Which pressure brings the lattice parameter a of Al2CdS4 (I-4) to 5.3566 Å? We accept anything within 0.0100 Å. To find out, we run PBEsol in VASP 6.6.1. The catch is that runs exist for 0, 2, 4 and 6 GPa and for nothing in between.

We start at 0 GPa. The result is 5.5227 Å. Right now we are too high. From physics, pressure usually shortens the lattice parameters. So the next run should use 2 GPa. That run gives 5.4351 Å. Use the last two points for a linear estimate. That gives about 3.8 GPa. The available setting nearest to it is 4 GPa, with 5.3618 Å. This is close enough. The run at 4 GPa gives 5.3618 Å. The search needed three runs.